### The biaxial strain in the (001) plane at which FePt (P4/mmm) reaches the wanted volume per atom

I looked for the biaxial strain in the (001) plane at which FePt (P4/mmm) has a volume per atom of 13.87 Å³, within 0.01 Å³. The runs used optB88-vdW in SIESTA 5.4.2. Keep in mind that the settings are limited to -0.8, 0, +0.8 and +1.6 %.

The starting point was 0 %, which gave 13.96 Å³.

So far the value is too high. Since stretching a crystal usually gives it more volume, the next setting should be -0.8 %. It gives 13.87 Å³.

This lies within the tolerance of the target. The search took two runs.